The question is this. At which pressure does the band gap of Zr3HfO8 (I-42m) reach 6.150 eV, within 0.004 eV? Calculations with HSE06@PBE in GPAW 26.7.0 will answer it. The crystal structures had been relaxed beforehand with PBEsol. Only the settings 0, 3, 6 and 12 GPa can be computed. Values between them are not available.

The search starts at 0 GPa, which gives 6.197 eV.

The value from the first run is too high. That run used the outermost setting, so nothing lies further in that direction. We therefore turn to 6 GPa, and obtain 6.150 eV. This lies within the tolerance of the target, so the search ends.